Which strain along [0001] under uniaxial stress gives MgZnO2 (P3m1) a transverse strain of 0.40 %, within 0.05 %? Runs with PET-OMat-S in UPET settle the question. Calculations are available only at the following settings: -1.6, -0.8, +0.8 and +1.6 %.

The first run, at -1.6 %, gives 0.52 %.
It is known that a crystal that is stretched in one direction usually shrinks across it. As the value is too high, the search moves to +0.8 % and obtains -0.21 %.
The runs at -1.6 % and +0.8 % lie on either side of the target. At -0.8 %, in between, the value is 0.26 %.
The search ends without a setting that meets the target. The settings -1.6 % and -0.8 % are adjacent, and their results enclose 0.40 %, yet both lie outside the tolerance. Of the two, -1.6 % comes closest with 0.52 %. Interpolating linearly gives about -1.23 %.